Aim: find the biaxial strain in the (001) plane at which SiO2 (P4_12_12) has a minimum direct gap of 6.09 eV, within 0.01 eV. Calculations with r2SCAN in VASP. The structures used here were first relaxed with PBEsol. The calculations can be done at 0, +1.2, +2.4 and +3.6 % and at no other settings.

Starting at 0 %, the result is 6.21 eV. The starting setting was the end of the available range, and its value was too high. The search can move in one direction only. Next: +1.2 %, giving 6.15 eV.

A linear estimate gives about +2.4 %. Run at +2.4 %, nearest possible: 6.09 eV. The target was 6.09 eV, and this result is within tolerance. Done.